Which of 11 crystals of space group P3m1 that contain phosphorus has an elastic constant C44 of 33 GPa, within 1 GPa? We compute the elastic constant C44 one candidate at a time with PET-OMat-S in UPET. The table lists the formation energy of each candidate, taken from earlier calculations.

```
candidate	formation energy (eV/atom)
AlGa2In3P6	-0.3251
AlInP2	-0.4006
Al3SbPN	-0.3051
Ga2B2PN3	-0.3695
TaVMoP3	-0.7845
Al3P2N	-0.6074
Al6AsP5	-0.5965
Al3BiSbP	-0.1295
Al4As3P	-0.5084
GaIn5P6	-0.2421
Al3In3PN5	-0.4542
```

Earlier results for crystals of space group P3m1 that contain phosphorus show that those with a higher formation energy mostly have a lower elastic constant C44, which guides the choice. We start with GaIn5P6, which gives 28 GPa. Below the target, hence Al3SbPN next, whose formation energy of −0.3051 eV/atom is lower. Result: 30 GPa. A linear estimate from the last two results points to a formation energy near −0.3996 eV/atom, so we take AlInP2 (−0.4006 eV/atom), the nearest remaining, and get 33 GPa. That matches 33 GPa within tolerance, and this crystal is the one looked for, found after three runs.